## Looking through crystals of two elements for the required band gap

Among 8 crystals of two elements, I am looking for one with a band gap of 3.58 eV, within 0.09 eV. I calculate the band gap one candidate at a time with mTASK in VASP. The crystal structures used here had already been relaxed with HSE06 before I ran these calculations. Here is the mean atomic mass of every candidate, known in advance.

<table>
<tr><th>candidate</th><th>mean atomic mass (u)</th></tr>
<tr><td>GaN (zinc blende)</td><td>41.87</td></tr>
<tr><td>In2O3 (R-3c)</td><td>55.53</td></tr>
<tr><td>BeTe (zinc blende)</td><td>68.31</td></tr>
<tr><td>SiSn (P-3m1)</td><td>73.40</td></tr>
<tr><td>MgC2 (P4_2/mnm)</td><td>16.11</td></tr>
<tr><td>WO3 (P6/mmm)</td><td>57.96</td></tr>
<tr><td>CdTe (wurtzite)</td><td>120.00</td></tr>
<tr><td>Y2O3 (R-3c)</td><td>45.16</td></tr>
</table>

Among crystals of two elements, earlier results show that a higher mean atomic mass mostly goes with a smaller band gap. I let this guide which candidate to try.

1. Starting with WO3, I get 1.40 eV for the band gap.
2. The value is too low. So the next pick is MgC2, whose mean atomic mass is lower, at 16.11 u. It gives 3.63 eV.

This is the crystal I was looking for, so the search ends after two runs.